This search looks for the biaxial strain in the (001) plane at which HfTiAl4O10 (Amm2) reaches an effective electron mass of 4.48 mₑ, within 0.06 mₑ. I ran the calculations with PBEsol in SIESTA. I took the structures from an earlier relaxation at the r2SCAN level. In this setup, runs are possible only at -2.4, -1.2, 0, +1.2 and +2.4 %.

I began with a run at 0 %, which gave 3.88 mₑ. With the value too low and only one run done, I chose +1.2 % as a probe. It gave 3.59 mₑ.

The linear estimate from the two latest runs is −2.5 %. Taking the nearest setting, −2.4 %, I obtained 4.50 mₑ. The result lies within the tolerance of the target, so no further runs are needed.